### Finding a set substitution energy among lead-doped crystals that contain sulfur

Among 15 lead-doped crystals that contain sulfur, which one has a substitution energy of 2.93 eV, within 0.20 eV? PBEsol calculations in VASP 6.6.1 are run for one candidate at a time. Change in volume per atom for each candidate, from earlier calculations:

| candidate | crystal structure | defect | change in volume (%) |
|---|---|---|---|
| CoCu2SnS4 | I-42m | Pb-doped, cell of 32 atoms | 4.071 |
| InAgS2 | Fdd2 | Pb-doped, −1% biaxial strain in the (110) plane, cell of 32 atoms | 2.694 |
| Ni3Sn2S2 | R-3m | Pb-doped, cell of 28 atoms | 1.370 |
| TaBiSN2 | P-6m2 | Pb-doped, cell of 30 atoms | 0.242 |
| ScCuTeS | Pmm2 | Pb-doped, cell of 32 atoms | 4.045 |
| Li3SbS3 | R-3 | Pb-doped, cell of 28 atoms | 0.319 |
| MgSc2S4 | spinel | Pb-doped, cell of 28 atoms | 2.159 |
| ZnAg2SnS4 | I-4 | Pb-doped, cell of 32 atoms | 0.843 |
| Cu2HgSnS4 | I-42m | Pb-doped, cell of 32 atoms | 1.038 |
| Ag3AsS3 | R3c | Pb-doped, cell of 28 atoms | 0.798 |
| AlAgS2 | I-42d | Pb-doped, cell of 32 atoms | 3.248 |
| GaCo3SnS2 | R-3m | Pb-doped, cell of 28 atoms | 2.207 |
| Au3AsS3 | R3c | Pb-doped, cell of 28 atoms | 1.141 |
| In3Bi3S8 | R-3m | Pb-doped, cell of 28 atoms | 1.206 |
| Ag3SbS3 | R3c | Pb-doped, cell of 28 atoms | −0.604 |

Earlier results for lead-doped crystals that contain sulfur show that a larger change in volume per atom mostly goes with a higher substitution energy. This guides the choice.

Starting with Pb-doped Cu2HgSnS4 gives a substitution energy of 0.86 eV. Too low, so the search moves to a larger change in volume per atom. Pb-doped AlAgS2 has 3.248 % and gives 2.96 eV. This is the crystal searched for. The search ends.